To identify which of 12 crystals that contain aluminium has an effective hole mass of 0.39 mₑ within 0.02 mₑ, we calculate the candidates one at a time with optB86b-vdW in VASP 6.6.1.

We collect the minimum direct gap of the candidates, taken from earlier calculations, in the following table.

| candidate | minimum direct gap (eV) |
|---|---|
| Al4TeSeS2 (P3m1) | 1.132 |
| ScAlN2 (P4/mmm) | 0.700 |
| Al2TeSe (R3m) | 1.249 |
| YAlO3 (cubic perovskite) | 3.478 |
| AlGa2N3 (I-4m2) | 2.380 |
| GaAlN2 (P3m1) | 2.813 |
| AlBSbP (P3m1) | 1.132 |
| AlIn2N3 (I-4m2) | 0.467 |
| Al3Ga3WO12 (R3) | 3.094 |
| Al6SbAs3P2 (P3m1) | 0.491 |
| AlBPN (P-6m2) | 0.834 |
| AlB2N3 (I-4m2) | 3.640 |

Among crystals that contain aluminium, a larger minimum direct gap mostly goes with a larger effective hole mass in earlier results. We use this trend to choose the next candidate.

For YAlO3, the first candidate, we obtain an effective hole mass of 0.75 mₑ. Since the result is too high, the next candidate has a smaller minimum direct gap. For GaAlN2 (2.813 eV), we obtain 0.66 mₑ. The straight line through the last two results meets the target at a minimum direct gap of about 0.818 eV, so AlBPN, with 0.834 eV, comes next. It gives 0.23 mₑ. The last two results place the target at a minimum direct gap of about 1.570 eV on a straight line. Nearest among the remaining crystals is Al2TeSe (1.249 eV), which gave 0.35 mₑ. The value falls short of the target, and we choose AlGa2N3, whose minimum direct gap is larger at 2.380 eV. It gives 0.47 mₑ. Search terminated without result. From the results so far and the search rule, the sought crystal should have a minimum direct gap between 1.249 eV and 2.380 eV. None of the untried candidates falls in this interval. Closest value obtained: 0.35 mₑ, for Al2TeSe.